For Ni2CuSn (Heusler), the strain along [111] under uniaxial stress giving a Fermi velocity of 6.029 ×10⁵ m/s, with a tolerance of 0.005 ×10⁵ m/s, was searched for. The calculations were carried out at the WC level using FLEUR. All structures had been relaxed previously, using PBE. For this search, computations are limited to the settings -2.4, -1.2, 0, +1.2 and +2.4 %.

The starting point was 0 %, for which 6.013 ×10⁵ m/s was found. With the value below the target and only one run available, a second point was required. At +2.4 %, 5.906 ×10⁵ m/s was obtained. Since the change moved the result away from the target, the setting was taken to the other side, to -1.2 %. It yielded 6.026 ×10⁵ m/s. The target of 6.029 ×10⁵ m/s is thus met within the tolerance, and the search is ended after three runs.